The question is at which strain along [111] under uniaxial stress the mean nearest-neighbour distance of Co3Au (Cu3Au type) reaches 2.579 Å, within 0.001 Å. Calculations with PBEsol in Quantum ESPRESSO 7.5 answer it. Only the settings 0, +1.5, +3 and +4.5 % are available for runs.

Starting at +1.5 % gives a value of 2.571 Å. The value is too low. One run gives no direction. The second run, at +3 %, yields 2.563 Å. A straight line through the last two runs reaches the target at about 0.0 %. The nearest available setting is 0 %. It gives 2.579 Å. This lies within the tolerance, and the search ends.